Which of the crystals that contain arsenic meets a target mean nearest-neighbour distance

The aim is to find, among 11 crystals that contain arsenic, one with a mean nearest-neighbour distance of 1.6173 Å, give or take 0.0300 Å. Candidates are calculated one by one with PET-OMat-S in UPET. Already known for all candidates is the mean atomic mass, listed below.

| candidate | structure | mean atomic mass (u) |
|---|---|---|
| AlIn3As2N2 | Pm | 68.7 |
| B4AsN3 | Cm | 20.0 |
| Rb4CuAsBr3 | P-6m2 | 80.0 |
| Al3In3Sb4As2 | Cm | 88.5 |
| Ba2InAsO6 | P4/mmm | 56.0 |
| Al5InAs2P4 | Cm | 43.6 |
| AlSb2As3 | I-4m2 | 82.5 |
| Ga3In3As2N4 | Cm | 63.3 |
| ZrPd7As2 | I4/mmm | 98.6 |
| In4Sb3As | P3m1 | 112.4 |
| B8Bi3SbAs4 | I-4m2 | 70.9 |

Previous results for crystals that contain arsenic point to a simple pattern. Where the mean atomic mass is higher, the mean nearest-neighbour distance is mostly larger as well, and the search follows that.

The search opens with AlSb2As3, and the result is 2.6490 Å.

The result is above the target. Moving to a lower mean atomic mass, we try B4AsN3 (20.0 u), which gives 1.6285 Å.

This is the crystal we were looking for, found after two runs.